The question is which share of P replaced by As brings the lattice parameter a of AlGa2P3 (Cc) to 11.763 Å, within 0.020 Å. Calculations with r2SCAN in VASP answer it. The set of possible settings is limited to 0, 16.7, 50, 83.3 and 100 %.

Run one is at 0 %. It gives 11.542 Å. The first setting lay at the edge of the range. The resulting value was too low. The search could only continue in one direction. It continued with 16.7 %. The value there is 11.614 Å. A straight line through the last two results points to roughly 51 %. The next run uses 50 %, the nearest setting. It yields 11.762 Å. The value falls inside the tolerance. The search took three runs in all.